You wanted to know what biaxial strain in the (0001) plane brings the band gap of HgO (P3_221) to 2.182 eV, give or take 0.008 eV. I ran HSE06@PBE calculations in GPAW to find out. The structures had already been relaxed with PBE+D3(BJ) before any of these calculations. We can run at -1.5, -0.75, 0, +0.75 and +1.5 %, but not at anything in between or beyond those.

At -0.75 %, the starting point, the result was 2.136 eV. This falls short of the target. With only one point it is unclear in which direction to move, so the next run was at -1.5 %, which gave 2.100 eV. A linear estimate from the last two points puts the target at roughly +0.21 %, so the next run was at 0 %, the closest available setting, giving 2.180 eV. That falls within the tolerance, so no further runs were needed.